The aim was to find the biaxial strain in the (001) plane at which the strain normal to the plane of Zr2HfTi3N6 (Cm) reached −0.846 %, within 0.200 %. This was determined by calculations with r2SCAN in VASP. The runs were restricted to the following settings: -3, -1.5, +1.5 and +3 %.

A first calculation at −1.5 % yielded 0.895 %. +3 % was tried next and gave −1.534 %. It had been chosen because the value was too high and because a crystal that is stretched in a plane usually gets thinner across it.

A straight line through the last two runs reached the target at about +1.7 %. The nearest available setting, +1.5 %, gave −0.804 %. The result lay within the tolerance around the target of −0.846 %, so no further run was made.